For In3AsP2 (Cm), the lattice parameter a depends on the share of In replaced by Al. We look for the setting that gives 15.05 Å, within 0.05 Å, using PBEsol in VASP 6.6.1. Only a fixed set of settings can be run: 0, 33.3, 50, 83.3 and 100 %.

The first run, at 83.3 %, gives 14.69 Å. This falls short of the target. A single run cannot tell us which way to move, so we add a run at 100 %. It gives 14.51 Å. A linear estimate from the last two runs puts the target at about 50 %. The closest setting we can use is 50 %, and it gives 15.06 Å. We are now within the tolerance, and the search is complete.